# Determination of the biaxial strain in the (001) plane that gives MnHgTe2 (P-4m2) a prescribed band gap

This entry determines the biaxial strain in the (001) plane at which MnHgTe2 (P-4m2) attains a band gap of 0.69 eV, within a tolerance of 0.01 eV. The calculations use PBE and were run in VASP. It should be understood that results can be obtained solely at -1.5, -0.75, 0, +0.75 and +1.5 %.

The initial run is made at 0 %. It gives 0.65 eV.
The result lies below the target. To establish which way to move, a second run is made at +1.5 %, yielding 0.57 eV.
On a linear estimate from the preceding two runs, the target should be met near -0.75 %. The next run is at -0.75 %, the nearest setting available, and gives 0.69 eV.
The deviation from the target is within the tolerance, and the search ends here.